Target: a minimum direct gap of 1.571 eV (tolerance 0.010 eV) for Ba3SnO4 (single layer), to be reached by adjusting the strain along a shortest lattice vector under uniaxial stress. Method HSE06@PBE, code GPAW. Structure relaxation was done separately, with PBEsol, before these calculations. Only the settings -1, 0, +1 and +2 % are available for runs.

Run 1, at 0 %: 1.487 eV. Too low. To find the direction, a second run follows at +1 %, giving 1.569 eV. This matches the target within tolerance. Two runs in total.